Which biaxial strain in the (001) plane gives TiO2 (I4_1/amd) a minimum direct gap of 2.44 eV, within 0.02 eV? We address this with PBEsol calculations in the unnamed code. Calculations are available only at -3, -1.5, 0, +1.5 and +3 %.

The first run, at +1.5 %, gives 2.36 eV. The first value is too low. To learn which way to move, we run at 0 %. This gives 2.44 eV. This agrees with the target within the tolerance, and the search ends.